GaN (wurtzite): finding the biaxial strain in the (0001) plane that gives a target band gap

The aim was a band gap of 2.17 eV for GaN (wurtzite), within 0.02 eV, by varying the biaxial strain in the (0001) plane. Calculations used r2SCAN in VASP 6.6.1. Only 0, +1.2, +2.4 and +3.6 % are available as settings for the runs.

The run at 0 % gives 2.31 eV.
An extreme setting was tried first. It gave a value that was too high, which left settings on one side only. The second run, with +2.4 %, gave 1.99 eV.
A straight line through the last two runs points to about +1.1 %. The run at +1.2 %, the nearest setting, gives 2.17 eV.
This meets the target within the tolerance. The search required three runs.